We want the share of O replaced by S at which SrNiO3 (P6_3/mmc) has a volume per atom of 14.70 Å³, with a tolerance of 0.40 Å³. Each run is a PBEsol calculation in the unnamed code. For this question, the set of allowed settings is fixed: 0, 33.3, 66.7, 83.3 and 100 %.

Starting at 0 %, the calculation gives 11.68 Å³. The result of the first run, made at the edge of the range of settings, was below the target. This leaves settings on one side only. Of these, 66.7 % is run next, with the result 16.55 Å³.

A linear estimate from the last two runs puts the target near 41 %. We use the closest available setting, 33.3 %. It gives 14.55 Å³. This is within the tolerance, so the search ends.